### Formation energy across crystals that contain aluminium: finding a crystal with a set value

The task is to find, among 10 crystals that contain aluminium, a crystal whose formation energy is −0.7143 eV/atom within 0.1000 eV/atom. Each candidate is computed in turn with r2SCAN in the unnamed plane-wave code.

Before starting, we collect the volume per atom of each candidate from earlier calculations in a table.

```
candidate	structure	volume per atom (Å³)
AlIn3Tl2Sb6	C222	34.9
TiNb2AlC2	P6_3/mmc	13.1
Al5Cu	I4/mcm	16.1
Lu3AlO6	R-3	12.4
AlGaAg2S4	P3m1	18.6
AlGaO3	R3c	9.0
Ba2Al3FeO8	P3	15.3
Al4Ga2Sb3AsP2	P1	24.9
Al2Ga2InSb4As	C2	28.9
Al2CuRu	P4/mmm	13.1
```

To guide the choice, we use a trend from earlier results for crystals that contain aluminium: those with a larger volume per atom mostly have a higher formation energy. For AlGaO3, the first candidate, the result is −2.6849 eV/atom. Too low, then. Next is Al4Ga2Sb3AsP2, whose volume per atom of 24.9 Å³ is larger, and it yields −0.4124 eV/atom. To bring the result down, the search picks a crystal with a smaller volume per atom: AlGaAg2S4 (18.6 Å³). It gives −0.6831 eV/atom. Since this crystal meets the target, the search is complete after three runs.